Finding a crystal with a set minimum optical phonon frequency among crystals of two elements

Of 10 crystals of two elements, we looked for one with a minimum optical phonon frequency of 84.2 cm⁻¹ to within 3.0 cm⁻¹, calculating the minimum optical phonon frequency with PET-OMAD-S in UPET for one candidate at a time. From earlier calculations, the candidates had the following values of bulk modulus:

```json
[
  {"candidate": "WSi2", "structure": "I4/mmm", "bulk modulus (GPa)": 214.5},
  {"candidate": "Ta3Nb", "structure": "P2/m", "bulk modulus (GPa)": 168.6},
  {"candidate": "OsSe2", "structure": "Pa-3", "bulk modulus (GPa)": 159.5},
  {"candidate": "PdTe2", "structure": "CdI2 type", "bulk modulus (GPa)": 75.8},
  {"candidate": "MgNb3", "structure": "Pm-3n", "bulk modulus (GPa)": 128.5},
  {"candidate": "ZnAg3", "structure": "Cu3Au type", "bulk modulus (GPa)": 110.6},
  {"candidate": "AlAg8", "structure": "I4/mmm", "bulk modulus (GPa)": 113.9},
  {"candidate": "K3As", "structure": "P6_3/mmc", "bulk modulus (GPa)": 13.4},
  {"candidate": "NbPd2", "structure": "Immm", "bulk modulus (GPa)": 202.6},
  {"candidate": "ZrHf", "structure": "R-3m", "bulk modulus (GPa)": 95.3}
]
```

The choice was guided by earlier results for crystals of two elements: a higher bulk modulus mostly went with a higher minimum optical phonon frequency.

The search began with OsSe2, at 111.6 cm⁻¹. Since the result was too high, we chose MgNb3, with a lower bulk modulus of 128.5 GPa. It gave 85.4 cm⁻¹. This was the crystal being looked for, and the search ended there.